**Searching among crystals of three elements for a given Young's modulus**

Among 11 crystals of three elements, we look for one whose Young's modulus comes to 54.8 GPa, allowing 2.0 GPa. The Young's modulus is obtained with Stillinger-Weber in LAMMPS 22 Jul 2025, candidate by candidate. The table that follows lists the mean nearest-neighbour distance of each candidate, taken from earlier calculations.

| candidate | mean nearest-neighbour distance (Å) |
|---|---|
| ZnCd6S7 (Cm) | 2.4725 |
| Zn5Te2S3 (C2) | 2.4259 |
| Cd4Te3S (Pmm2) | 2.6720 |
| Zn2TeSe (Cm) | 2.5123 |
| Cd6Se5S (R3) | 2.5822 |
| Hg7Se6S (Imm2) | 2.6055 |
| HgCdTe2 (P6_3mc) | 2.7996 |
| Zn6Te5Se (P-4m2) | 2.6003 |
| Cd5TeSe4 (Imm2) | 2.6368 |
| Zn5Hg3S8 (P3m1) | 2.3708 |
| Zn5Cd3S8 (Pm) | 2.3744 |

In the search that follows, one guide is the trend seen earlier for crystals of three elements: where the mean nearest-neighbour distance is larger, the Young's modulus is mostly lower. A first calculation, for Zn2TeSe, yields a Young's modulus of 82.7 GPa. With the last value too high, HgCdTe2 is taken next, as its mean nearest-neighbour distance (2.7996 Å) is larger. The calculation yields 45.2 GPa. With the last value too low, Cd4Te3S is taken next, as its mean nearest-neighbour distance (2.6720 Å) is smaller. The calculation yields 58.9 GPa. No further candidate remains whose mean nearest-neighbour distance lies between 2.6720 Å and 2.7996 Å, the range in which the results so far and the rule of the search locate a crystal with 54.8 GPa. The best approach to it was made by Cd4Te3S, at 58.9 GPa, and the search is concluded.